Finding the share of Sb replaced by As that gives AlGaIn2Sb4 (Cm) the right formation energy

Calculations with PET-OMAD-S in UPET 0.3.1 are used to track down the share of Sb replaced by As at which the formation energy of AlGaIn2Sb4 (Cm) comes to −0.078 eV/atom, allowing a margin of 0.009 eV/atom. Because runs can only be performed at 0, 25, 50, 75 and 100 %, the question comes down to choosing among these settings.

To begin with, a run at 100 % gives −0.259 eV/atom. Since the opening run was already at an extreme setting and fell short, the search could only move in one direction from there. It turned next to 50 %, which yields −0.155 eV/atom. That moved in the right direction without quite getting there, and a run further on at 25 % gives −0.122 eV/atom. The direction was right and the distance too short. Going on to 0 % gives −0.081 eV/atom. The result sits close enough to the target to count as a hit, and the search finishes after four runs.